Adjusting the strain normal to the plane of AuSn8Sb (C222) by varying the biaxial strain in the (001) plane

A search was made for the biaxial strain in the (001) plane at which the strain normal to the plane of AuSn8Sb (C222) equals 1.670 % to within 0.200 %, using PBE as implemented in VASP 6.6.1. Only the settings -1.5, -0.75, +0.75 and +1.5 % can be examined, as the runs are restricted to these values.

A first run at +1.5 % produces -1.591 %.

It is known that a crystal that is stretched in a plane usually gets thinner across it. As the result so far was too low, the search continued with -0.75 %, yielding 0.833 %.

According to a linear estimate from the last two runs, the target lies near -1.53 %. At -1.5 %, the nearest setting available, the calculation yields 1.727 %.

This lies within the tolerance, and the search ended there.